# Crystals of three elements: search by band gap

Target: a band gap of 1.497 eV ± 0.090 eV, among 12 crystals of three elements. Each band gap is calculated individually with SCAN in VASP. Before these calculations, all structures had been relaxed with PBE. The table below lists the known mean atomic mass for every candidate.

\begin{tabular}{lr}
\hline
candidate & mean atomic mass (u) \\
\hline
SrCeO3 (P3m1) & 55 \\
Al3As2P (I-4m2) & 44 \\
Si4GeC5 (R3m) & 25 \\
YTaO4 (P2\_1) & 56 \\
HfVP2 (Imm2) & 73 \\
HfSnS4 (Imma) & 71 \\
Sc2AlN3 (I4/mmm) & 26 \\
Mn2TeSe (P-6m2) & 79 \\
Zr3MoSi4 (Pm) & 60 \\
ZrHf3N4 (R-3m) & 85 \\
Sc3InN4 (P2\_1/m) & 38 \\
GaAlAs2 (P-4m2) & 62 \\
\hline
\end{tabular}

For crystals of three elements, earlier results link a higher mean atomic mass to a smaller band gap in most cases. This trend guides which candidate is tried next.

Starting with Zr3MoSi4, we obtain a band gap of 0.000 eV. Since the value is too low, we choose Sc2AlN3, whose mean atomic mass is lower at 26 u. The result is 0.688 eV. That is too low, so a crystal with a lower mean atomic mass comes next: Si4GeC5, with a mean atomic mass of 25 u. It gives 1.534 eV. This is the crystal the search was looking for.